Using the unnamed code with r2SCAN+D3(BJ), we calculate the refractive index of 8 crystals that contain silicon, one at a time, until one reaches 2.56 within 0.02. The crystal structures were relaxed beforehand with r2SCAN.

We start from the minimum direct gap of the candidates, as found in earlier calculations.

\begin{tabular}{lrr}
\hline
candidate & structure & minimum direct gap (eV) \\
\hline
SiC & R3m & 3.62 \\
Cu2SiS3 & Cmc2\_1 & 1.76 \\
MgSiP2 & I-42d & 1.62 \\
GaCuSiSe4 & I-4 & 1.88 \\
LiGaSiSe4 & I-4 & 3.22 \\
GaAuSiSe4 & I-4 & 1.58 \\
Si3N4 & P6\_3/m & 5.20 \\
GaAgSiSe4 & I-4 & 2.35 \\
\hline
\end{tabular}

In earlier results for crystals that contain silicon, candidates with a larger minimum direct gap were mostly those with a lower refractive index. This informs which one we try next.

Our first calculation, for Cu2SiS3, yields 2.80. The value is above the target. The next candidate should have a larger minimum direct gap. LiGaSiSe4 has 3.22 eV, and it gives 2.33. The last two results point, on a straight line, to a minimum direct gap of about 2.51 eV. The nearest remaining crystal is GaAgSiSe4, with 2.35 eV, giving 2.56. This crystal is the one we were looking for, and the search ends here after three runs.